This entry records a search over biaxial strain in the (110) plane for Ta3Ga2 (P4/mbm). The target is a volume per atom of 16.32 Å³, within 0.04 Å³, and each run is a PET-OMat-S calculation in UPET. The available runs cover -2, -1, 0, +1 and +2 % and nothing in between.

My first calculation is at 0 %. It gives 16.75 Å³. With the value too high, I used what is known from physics: stretching a crystal usually gives it more volume. That pointed me to -2 %, and the run gave 16.32 Å³. That is within the tolerance, so I ended the search here after two runs.